Among 10 single layers, we look for an electron affinity of 4.53 eV within 0.05 eV, calculating one candidate after another with HSE06 in VASP. Structures used here come from earlier relaxations with PBE.

Known values of the band gap, from earlier calculations, are as follows:

| candidate | band gap (eV) |
|---|---|
| MgZnCd2Cl8 | 5.569 |
| HfS3 | 2.046 |
| Hf4Se7S | 1.351 |
| SbI3 | 2.816 |
| CrI3 | 2.026 |
| PbCl2 | 4.066 |
| TiO2 | 4.247 |
| SnSe2 | 1.417 |
| PbI2 | 3.275 |
| CuTe2Cl | 1.819 |

For single layers, earlier results link a larger band gap to a smaller electron affinity in most cases. Candidates are picked with this in mind. Starting with SbI3, we obtain 3.94 eV. This is too low, so the next candidate has a smaller band gap: SnSe2, with 1.417 eV. It gives 5.18 eV. A straight line through the last two results puts the target at a band gap of about 2.150 eV. Of the remaining candidates, HfS3 comes nearest (2.046 eV), and it gives 4.55 eV. This is within the tolerance, so this crystal is the one sought.